Here we search for the share of Te replaced by S that gives Sc2GeTe4 (I-4m2) a volume per atom of 25.316 Å³, within 0.400 Å³, using LDA in GPAW 26.7.0. The choice is limited to 0, 25, 50, 75 and 100 %, the only settings at which runs can be made.

At 75 %, the first result is 21.182 Å³. The result lies below the target. A second run at 50 % shows which way to go: it gives 22.863 Å³.

A linear estimate from the last two runs points to about 14 %, so we run at 25 %, the closest setting, and get 25.407 Å³. The result is within the tolerance, so no more runs are needed. The search took three runs.